The task is to find which of 9 crystals of three elements has a maximum zone-centre phonon frequency without LO shift of 257.85 cm⁻¹, within 20.00 cm⁻¹. The maximum zone-centre phonon frequency without LO shift is calculated for one candidate at a time with AM05 in VASP. The following table lists the mean nearest-neighbour distance for each candidate, taken from earlier calculations.

```
candidate,mean nearest-neighbour distance (Å)
GaInAs2 (P-4m2),2.518
Y2Sc2O (P4/mmm),2.498
CuAgCl2 (R3m),2.346
ScH2F (P4/mmm),1.961
Be4Se3O (P-43m),1.938
MgInSb (half-Heusler),3.040
HfGeO4 (I-4m2),1.940
ThNi2Ge2 (I4/mmm),2.518
ScAlN2 (P3m1),1.940
```

Earlier results for crystals of three elements show that those with a larger mean nearest-neighbour distance mostly have a lower maximum zone-centre phonon frequency without LO shift. The search uses this to choose the next candidate. The first run, for ScH2F, yields a maximum zone-centre phonon frequency without LO shift of 1436.08 cm⁻¹. Since the value is above the target, a crystal with a larger mean nearest-neighbour distance is chosen next. This is MgInSb, at 3.040 Å, and it gives 146.10 cm⁻¹. Too low. The next candidate, GaInAs2, has a smaller mean nearest-neighbour distance of 2.518 Å and gives 234.56 cm⁻¹. The linear estimate from the last two results is a mean nearest-neighbour distance of about 2.381 Å. The closest remaining candidate is CuAgCl2, with 2.346 Å. It gives 253.83 cm⁻¹. That is within the tolerance, which ends the search with this crystal.